This study seeks the biaxial strain in the (0001) plane that brings the volume per atom of TaN (WC type) to 11.008 Å³, within 0.010 Å³, by means of PBE calculations with Quantum ESPRESSO. Calculations could be carried out only at -0.5, 0, +0.5 and +1 %.

At +1 %, the first result is 11.097 Å³. The current value is too high. As stretching a crystal usually gives it more volume, the appropriate next setting is +0.5 %, for which the calculation returned 11.006 Å³. The result agrees with the target of 11.008 Å³ within the tolerance, which concludes the search.